# What share of Al replaced by In gives Al4GaSb5 (Imm2) the wanted Poisson's ratio

Target for Al4GaSb5 (Imm2): a Poisson's ratio of 0.2862, within 0.0006. I vary the share of Al replaced by In and calculate each setting with PET-OMAD-S in UPET. Runs are possible at 25, 50, 75 and 100 % only, so I have to work with those points.

At 50 % the first run gives 0.2808.

That is too low, and one run does not tell me which way to move, so I try 75 % next. It gives 0.2864.

Close enough to 0.2862. I stop the search after two runs.

By interpolation between runs, I put the exact crossing of 0.2862 at about 74.1 %.